# Screening crystals of space group P4/mmm by Young's modulus

The search covers 8 crystals of space group P4/mmm and seeks a Young's modulus of 17 GPa, within 4 GPa. Each step is one PET-OMat-S calculation in UPET 0.3.1.

From earlier calculations, the candidates have the following volumes per atom:

```
candidate    volume per atom (Å³)
Ge2TeS                      24.02
Al4CoNiRh2                  12.78
Al4CoNiPt2                  13.38
Ba2CeWS6                    26.13
Mn3Fe4Pt                    11.89
Nb2Cu                       18.28
SrHfBi6                     30.64
Al6Co3PtRu2                 12.84
```

Since earlier results for crystals of space group P4/mmm mostly pair a larger volume per atom with a lower Young's modulus, the search is guided by the volume per atom. The first candidate is Ge2TeS. Its Young's modulus comes out as 76 GPa. The value exceeds the target, so the choice moves to a larger volume per atom. SrHfBi6 (30.64 Å³) gives 18 GPa. This is the crystal sought, and the search stops here after two runs.